We want a crystal with a minimum direct gap of 0.896 eV, give or take 0.080 eV, from a set of 16 crystals of three elements. Each candidate gets its own LDA calculation in CP2K. All structures had been relaxed with PBEsol before these calculations. The candidates and their known mean atomic mass are as follows.

```
candidate	structure	mean atomic mass (u)
Zn2SnS3	P3m1	57.6
LaSO	Cmce	62.3
Ge2SiN4	I-42d	32.8
Cd3SeS2	P31m	80.1
K3GaF6	Fm-3m	30.1
Zr3Si3N8	R3	33.6
VGaC2	P6_3mc	36.2
Mg5PbS6	P3m1	43.4
SiPbC2	P3m1	64.8
AgHF2	R-3m	36.7
Al5InSb6	Pm	81.7
ZnSnO3	R-3	46.4
B3PN2	I-4m2	15.2
Mg4Zn3O7	R-3m	29.0
Al2CS	R3m	24.5
Ga3InO6	Pc	42.0
```

Earlier results for crystals of three elements show that those with a higher mean atomic mass mostly have a smaller minimum direct gap. We use this to choose the next candidate.

We start with AgHF2 and get 1.116 eV.

The result is too high. We move to Ga3InO6, whose mean atomic mass is higher at 42.0 u, and get 1.950 eV.

Ga3InO6 went the wrong way, which shows that the mean atomic mass alone does not settle it. Since the result is too high, we turn to Zn2SnS3, which has a higher mean atomic mass (57.6 u). It gives 0.850 eV.

This is the crystal we were looking for, so the search stops here.